Target: an effective electron mass of 0.232 mₑ within 0.010 mₑ, among 11 crystals of three elements. Each candidate was calculated individually with PBE+D3 using PySCF 2.15.1. The calculations used crystal structures that had been relaxed with PBEsol.

The table below lists the band gap of each candidate as known from earlier calculations.

| candidate | structure | band gap (eV) |
|---|---|---|
| K4I3Cl | Im-3m | 3.6 |
| CsPbCl3 | cubic perovskite | 1.9 |
| GaIn3P4 | P-43m | 0.8 |
| Ga3BP4 | P-43m | 1.2 |
| CsK3Br4 | Pm-3m | 4.2 |
| Al2SbAs | P-4m2 | 0.8 |
| LiInS2 | R3m | 1.8 |
| CsPbBr3 | cubic perovskite | 1.7 |
| GaB3P4 | P-43m | 0.4 |
| Cs3KBr4 | Pm-3m | 4.4 |
| CsPbI3 | cubic perovskite | 1.2 |

For crystals of three elements, earlier results indicate that the effective electron mass tends to be larger when the band gap is larger. This was used to select the next candidate. First, Ga3BP4 was calculated. The result is 0.285 mₑ. Since the value exceeds the target, GaB3P4 was taken next because of its smaller band gap of 0.4 eV. The result is 0.238 mₑ. This crystal is the one sought, and the search ends after two runs.